Which of the crystals that contain tantalum has the formation energy I am after

I want to find which of 10 crystals that contain tantalum has a formation energy of -0.58 eV/atom, within 0.03 eV/atom. I calculate the formation energy for one candidate at a time with PET-OMat-S in UPET 0.3.1. Listing the volume per atom of each candidate, taken from calculations done before:

| candidate | structure | volume per atom (Å³) |
|---|---|---|
| TiTaW2 | P4mm | 16.741 |
| Ta3Nb3Sb2 | R32 | 18.796 |
| TiTaRu2 | P2/m | 15.865 |
| Ta2AlC | P6_3/mmc | 14.537 |
| Ta2Nb2CN2 | Pmm2 | 12.275 |
| TaVN2 | P-6m2 | 9.836 |
| ZrTa2C3 | Cmcm | 11.744 |
| TaWSi2Ge2 | Amm2 | 15.049 |
| TaWN2 | P-6m2 | 10.692 |
| TaNb2V3C6 | P-6 | 11.336 |

Previous results for crystals that contain tantalum link a larger volume per atom with a higher formation energy in most cases, and I choose the next candidate with that in mind.

The first candidate is TaVN2, and its formation energy comes out as -1.16 eV/atom. The result is below the target, so I picked TaWSi2Ge2, with a larger volume per atom of 15.049 Å³. Result: -0.18 eV/atom. A straight line through the last two results puts the target at a volume per atom of about 12.921 Å³. Among those left, Ta2Nb2CN2 comes nearest (12.275 Å³), and it gives -0.84 eV/atom. Too low. I moved to Ta2AlC, whose volume per atom is larger (14.537 Å³), and got -0.56 eV/atom. That matches -0.58 eV/atom within tolerance, so I have my crystal.